Selection of a crystal with a given mean nearest-neighbour distance from crystals that contain silver

Objective: identify which of 16 crystals that contain silver has a mean nearest-neighbour distance of 1.53 Å, within 0.06 Å. The mean nearest-neighbour distance is calculated for one candidate at a time with r2SCAN-L in VASP.

The following table gives the mean atomic mass of every candidate, which is available in advance.

```
candidate    structure  mean atomic mass (u)
AgCSN              R3m                 41.49
Ag3Sn         P6_3/mmc                110.58
CuAg2C3S3N3         Cm                 37.79
NbAg         CsCl type                100.39
In2Cu3Ag          P3m1                 88.02
Ag3Sn            Fm-3m                110.58
MgScAg2        Heusler                 71.25
In2Ag2TeSe3         C2                101.24
Zn2AlAgS4        I-42m                 49.23
ZnAlCdAgS4         I-4                 55.11
TiCu4Ag          F-43m                 68.32
CdCuAgGeTe4        I-4                108.36
AlAg2BSe4          I-4                 71.18
Ag3Sn             Imm2                110.58
AlCd2AgS4        I-42m                 60.99
Al4Ni3Ag          Cmmm                 48.98
```

The choice is guided by earlier results for crystals that contain silver: in these, the mean nearest-neighbour distance is mostly larger where the mean atomic mass is higher.

For Ag3Sn (Fm-3m), the first crystal calculated, the mean nearest-neighbour distance comes out as 2.94 Å. Above target. Selecting a lower mean atomic mass: CuAg2C3S3N3, mean atomic mass 37.79 u, result 1.52 Å. This is the crystal that was looked for. No further candidates are examined.